**Finding the biaxial strain in the (010) plane at which CrAg6GeS8 (Pm) reaches a target mean nearest-neighbour distance**

At which biaxial strain in the (010) plane does the mean nearest-neighbour distance of CrAg6GeS8 (Pm) reach 2.2684 Å, within 0.0008 Å? This question is answered by calculations with PBEsol in the unnamed code. Runs are available at -2, -1, 0, +1 and +2 % and at no other settings.

At 0 %, the calculation yields 2.2760 Å.

Because the current value is too high and stretching a crystal usually moves its atoms apart, the setting is moved accordingly. The run at -2 % gives 2.2689 Å. This result lies within the tolerance of the target, and the search ends here.